Matching a target defect formation energy within nitrogen interstitials

The aim is to find, among 8 nitrogen interstitials, a crystal with a defect formation energy of 1.42 eV, to within 0.20 eV. Each candidate is calculated in turn with PBEsol in the unnamed code.

Earlier calculations give the maximum shift of a host atom of each candidate:

```
candidate  crystal structure                            defect  max. shift of a host atom (Å)
AuSn4                   C2/c  N interstitial, cell of 31 atoms                           0.67
Ta4Nb4CN3               P3m1  N interstitial, cell of 49 atoms                           0.14
ZrTiSi2               Pmn2_1  N interstitial, cell of 33 atoms                           0.15
ZrRe2               P6_3/mmc  N interstitial, cell of 37 atoms                           0.29
NiPdSi2               Pmn2_1  N interstitial, cell of 33 atoms                           0.76
Ta8W                  I4/mmm  N interstitial, cell of 28 atoms                           0.37
TaVC2                 P4/mmm  N interstitial, cell of 33 atoms                           0.37
BN                  wurtzite  N interstitial, cell of 37 atoms                           0.61
```

Guide for the choice: in earlier results for nitrogen interstitials, crystals with a larger maximum shift of a host atom have mostly had a higher defect formation energy.

1. The first candidate is the N interstitial in Ta4Nb4CN3, and its defect formation energy comes out as -1.62 eV.
2. Too low. I pick the N interstitial in Ta8W, with a larger maximum shift of a host atom of 0.37 Å, and get -2.66 eV.
3. The run for the N interstitial in Ta8W goes against the tendency. Other factors besides the maximum shift of a host atom matter. Since the value falls short, I move to a larger maximum shift of a host atom and choose the N interstitial in AuSn4 (0.67 Å). The result is 1.16 eV.
4. Fitting a straight line to the last two results gives a maximum shift of a host atom of about 0.69 Å. The nearest candidate left is the N interstitial in NiPdSi2, at 0.76 Å, which gives 1.53 eV.

This crystal meets the target, which ends the search after four runs.